Search among 8 crystals of space group Cm that contain oxygen for a mean nearest-neighbour distance of 2.0584 Å, within 0.0060 Å. Method: PBE in Quantum ESPRESSO, one candidate per run. The mean atomic mass of each candidate is already known:

| candidate | mean atomic mass (u) |
|---|---|
| Mg4CdO5 | 28.96 |
| AlGa3O6 | 33.21 |
| Zn2SiSnO6 | 37.35 |
| Zn3Al2GaTl3O12 | 53.57 |
| MnFeAs2O6 | 35.66 |
| MnFeSb2O6 | 45.03 |
| In2Cd3GeO8 | 54.82 |
| MnFeP2O6 | 26.87 |

Earlier results for crystals of space group Cm that contain oxygen show that those with a higher mean atomic mass mostly have a larger mean nearest-neighbour distance. This guides the choice of candidates. The search begins with MnFeP2O6, which gives 1.6636 Å. Below target. Zn3Al2GaTl3O12, whose mean atomic mass is higher at 53.57 u, gives 1.9884 Å. That is too low. Next comes a crystal with a higher mean atomic mass: In2Cd3GeO8, at 54.82 u. It gives 2.0621 Å. With a target of 2.0584 Å, this crystal meets the criterion, and no further crystals are needed.